We search for the biaxial strain in the (001) plane that brings the volume per atom of Ni2PdIrSi2Ge2 (Pm) to 13.61 Å³, allowing 0.02 Å³, using PBEsol in the unnamed plane-wave code. Only the settings -1.5, -0.75, 0, +0.75 and +1.5 % can be computed, and the search is restricted to them.

At 0 %, the first result is 13.79 Å³. The current result is too high, and stretching a crystal usually gives it more volume. The search accordingly continues with -0.75 % and obtains 13.69 Å³.

From the last two runs, a linear estimate gives -1.35 %. At -1.5 %, the closest available setting, the result is 13.60 Å³. The result is close enough to 13.61 Å³, and no further runs are needed.